# Biaxial strain in the (111) plane and the mean nearest-neighbour distance of LuH2 (fluorite)

Target: a mean nearest-neighbour distance of 2.1714 Å for LuH2 (fluorite), within 0.0003 Å. Variable: biaxial strain in the (111) plane. Method: PBE in CP2K. Runs can be made only at -1, -0.5, 0, +0.5 and +1 %. Settings in between cannot be run.

Start at 0 %. Result: 2.1705 Å.
Because stretching a crystal usually moves its atoms apart and the current value is too low, the next setting to try is +1 %. This yields 2.1719 Å.
A straight line through the last two runs reaches the target at about +0.64 %. The nearest available setting is +0.5 %. It gives 2.1712 Å.
The tolerance is met. The search stops here.